# A target mean nearest-neighbour distance among crystals that contain copper

Which of 12 crystals that contain copper has a mean nearest-neighbour distance of 2.683 Å, within 0.010 Å? To find out, we run LDA calculations in CP2K, one candidate per run. Each candidate comes with a known mean atomic mass:

| candidate | structure | mean atomic mass (u) |
|---|---|---|
| Al2NiCu | P4/mmm | 44 |
| Cu3Sn | I4/mmm | 77 |
| In3CuAg2Sn2 | Pm | 108 |
| CaCu2Si2 | I4/mmm | 45 |
| ScIn2Cu3O6 | C2/m | 47 |
| AlGaCu2Te4 | I-4 | 92 |
| ZnCu | R-3m | 64 |
| CuSb4 | Ccce | 110 |
| InCuAgSn | Pm | 101 |
| InCuAgSn | P3m1 | 101 |
| In2CuPSe2 | I-4m2 | 80 |
| ZnNi2Cu | Heusler | 62 |

We can lean on earlier results here. For crystals that contain copper, a higher mean atomic mass mostly comes with a larger mean nearest-neighbour distance.

Starting with ZnNi2Cu, we get a mean nearest-neighbour distance of 2.412 Å. Below the target. Next is AlGaCu2Te4, whose mean atomic mass is higher at 92 u, giving 2.560 Å. The result lies below the target. The next candidate therefore has a higher mean atomic mass, namely In3CuAg2Sn2 at 108 u, and gives 2.749 Å. The result exceeds the target, and the search turns to a lower mean atomic mass. The choice is InCuAgSn (Pm), at 101 u, which yields 2.680 Å. This is the crystal that meets 2.683 Å, and we stop.